Screening crystals that contain palladium for a specified maximum zone-centre phonon frequency without LO shift

Which of 14 crystals that contain palladium has a maximum zone-centre phonon frequency without LO shift of 272 cm⁻¹, within 20 cm⁻¹? To find out, the maximum zone-centre phonon frequency without LO shift was calculated for one candidate after another with PBEsol in Quantum ESPRESSO. The table below lists the mean nearest-neighbour distance of each candidate, taken from earlier calculations.

| candidate | structure | mean nearest-neighbour distance (Å) |
|---|---|---|
| NiPdSi2 | Pmn2_1 | 2.33 |
| ZrPdSn | half-Heusler | 2.73 |
| LiPd2Pb | Heusler | 2.76 |
| Cs2PdBr6 | Fm-3m | 2.76 |
| Ni3Pd | P6_3/mmc | 2.48 |
| ZrPd2 | I4/mmm | 2.79 |
| PdPtSi | half-Heusler | 2.45 |
| Cs2PdI6 | Fm-3m | 2.97 |
| Al2CdPd | Heusler | 2.75 |
| Sr2PdO3 | Immm | 2.16 |
| In2Pd | antifluorite | 2.75 |
| K2PdC2 | P-3m1 | 2.09 |
| HfAlPd2 | Heusler | 2.75 |
| K2PdF6 | Fm-3m | 2.14 |

Earlier results for crystals that contain palladium show that those with a larger mean nearest-neighbour distance mostly have a lower maximum zone-centre phonon frequency without LO shift, and this was used to guide the choice of candidates.

The search started with In2Pd, giving a maximum zone-centre phonon frequency without LO shift of 155 cm⁻¹.

As this is too low, a crystal with a smaller mean nearest-neighbour distance was needed, and ZrPdSn, at 2.73 Å, gives 200 cm⁻¹.

Since the result is too low, I moved to Ni3Pd, whose mean nearest-neighbour distance is smaller at 2.48 Å, and this gives 281 cm⁻¹.

The result is within the tolerance of the target, which means this is the crystal being looked for. The search took three runs.